Which of 11 crystals of space group Cm has a formation energy of −0.50 eV/atom, within 0.08 eV/atom? The formation energy is calculated with PBEsol in VASP 6.6.1, one candidate at a time. Known mean atomic masses of the candidates:

```
candidate     mean atomic mass (u)
Hf2Ti2NbN5                   61.57
Ga3In3Sb4As2                 99.21
Al4Co2Pt                     60.12
Si3Ge3PbC                    65.17
TaNb4N5                      62.26
Al4In2As3N3                  50.36
AlBSb2                       70.33
MgZn3O4                      35.56
MgZnPb3Te5                  134.93
AlGa4In3Sb8                 101.53
Ca2Fe2BrClO4                 37.12
```

The choice is guided by earlier results for crystals of space group Cm: where the mean atomic mass is higher, the formation energy is mostly higher as well.

Calculated first, MgZn3O4 has a formation energy of −1.80 eV/atom.

That is too low, so a crystal with a higher mean atomic mass is next: AlBSb2, at 70.33 u. It gives 0.44 eV/atom.

A linear estimate gives a mean atomic mass of about 55.74 u. The closest remaining candidate is Al4Co2Pt, at 60.12 u, with −0.54 eV/atom.

The match to −0.50 eV/atom identifies this crystal as the one sought. Three runs were made in all.